**How the pressure changes the band gap of Si3GeO8 (P-4m2)**

In this example we search for a value of the pressure. At that value, the band gap of Si3GeO8 (P-4m2) should be 5.03 eV, give or take 0.03 eV. We use rev-vdW-DF2 in CP2K for every run. The structures used here were not relaxed with the same method. They were relaxed beforehand with PBE. Keep in mind that only a few settings are available. They are 0, 3, 6 and 9 GPa.

The first run is at 0 GPa. It gives 4.58 eV. A result that is too low at the outermost setting leaves only one direction open. The subsequent run therefore used 6 GPa, for which the value was 5.02 eV. We have hit the target within the tolerance. The search is over.